Runs in VASP with PBEsol are used to find the strain along [11-20] under uniaxial stress at which the maximum zone-centre phonon frequency without LO shift of SiC (P6_3mc) comes to 910.1 cm⁻¹, to within 0.8 cm⁻¹. Calculations are limited to -2, -1, 0, +1 and +2 %.

A first run is made at +1 %. It gives 901.8 cm⁻¹. The value is below the target. With only one run the direction is unclear, so 0 % is tried next, giving 905.6 cm⁻¹. The last two runs, joined by a straight line, point to about -1.2 %. The run is made at -1 %, the nearest setting, and gives 909.6 cm⁻¹. This lies close enough to the target of 910.1 cm⁻¹, and the search stops after three runs.